# A target transverse speed of sound among crystals that contain molybdenum

To find which of 15 crystals that contain molybdenum reaches a transverse speed of sound of 2.5 km/s within 0.1 km/s, calculations with PBEsol in GPAW are made candidate by candidate.

Listed below is the volume per atom of each candidate, taken from earlier calculations.

| candidate | volume per atom (Å³) |
|---|---|
| Ga12Mo (Im-3) | 16.6 |
| TaMo (CsCl type) | 16.3 |
| Co3Mo (Cu3Au type) | 11.2 |
| AlCo2Mo (P4/mmm) | 11.9 |
| NbMo3 (Fm-3m) | 15.8 |
| CrAlMo (I4mm) | 13.8 |
| HfMoN2F2 (P-4m2) | 10.8 |
| TaRuWMo (F-43m) | 15.4 |
| ZrTiIrMo (F-43m) | 16.1 |
| Mo2SiGe3 (Amm2) | 14.5 |
| TiMo2SiC4 (P3m1) | 12.1 |
| PdMo3 (Cu3Au type) | 15.0 |
| Cd3Mo (Cu3Au type) | 18.0 |
| AgMo3 (Cu3Au type) | 15.4 |
| Cu2RuMo (P4/mmm) | 13.0 |

Since earlier results for crystals that contain molybdenum show a larger volume per atom mostly going with a lower transverse speed of sound, the candidates are chosen accordingly.

1. To begin with, Mo2SiGe3 is calculated and yields 4.3 km/s.
2. Since the result is too high, the next candidate has a larger volume per atom. This is Cd3Mo, at 18.0 Å³, and it gives 2.3 km/s.
3. Too low a result calls for a smaller volume per atom, and TaMo, with 16.3 Å³, gives 2.5 km/s.

The crystal thus meets the target within the tolerance, and the search ended.